**Target minimum direct gap among crystals that contain oxygen**

Among 10 crystals that contain oxygen, the workflow seeks one with a minimum direct gap within 0.1 eV of 4.3 eV, calculating the minimum direct gap with revTPSS in VASP 6.6.1 for one candidate at a time. Crystal structures come from a prior relaxation with r2SCAN+D3(BJ). The following table gives the mean atomic mass of every candidate, known in advance.

| candidate | structure | mean atomic mass (u) |
|---|---|---|
| As2O3 | Fd-3m | 40 |
| Mg2H2O3 | P-3m1 | 14 |
| FeC5O5 | C2/c | 18 |
| Na2Bi2SO3 | Imm2 | 68 |
| Sb2O3 | Fd-3m | 58 |
| Ag2Bi2SO3 | Imm2 | 89 |
| MgSn3O4 | Pmm2 | 56 |
| Bi2O3 | Fd-3m | 93 |
| MgSn3O4 | P4mm | 56 |
| Li2Bi2SO3 | Imm2 | 64 |

In earlier results on crystals that contain oxygen, mean atomic masses and minimum direct gaps mostly move in opposite directions, a higher mean atomic mass going with a smaller minimum direct gap. The search relies on this. The first candidate is Li2Bi2SO3, with a minimum direct gap of 1.9 eV. Too low. A candidate with a lower mean atomic mass is next, FeC5O5 (18 u), which gives 3.8 eV. Since the value is too low, the next candidate is Mg2H2O3, whose mean atomic mass is lower (14 u). Result: 4.4 eV. The search stops here, since this crystal matches 4.3 eV.